**Determination of the biaxial strain in the (0001) plane that yields a target strain normal to the plane in Na3Sb (P6_3/mmc)**

The target is a strain normal to the plane of 0.161 % for Na3Sb (P6_3/mmc), within 0.030 %. The corresponding biaxial strain in the (0001) plane is located by a sequence of rSCAN calculations in GPAW 26.7.0. Within the present scheme, calculations are possible exclusively at -2, -1, +1 and +2 %.

The first run, at +2 %, gives -0.278 %.

The current value is too low. It is known that a crystal that is stretched in a plane usually gets thinner across it. The search therefore moves to -1 %, which yields 0.165 %. Since this is within the tolerance, the search terminates here, having required two runs.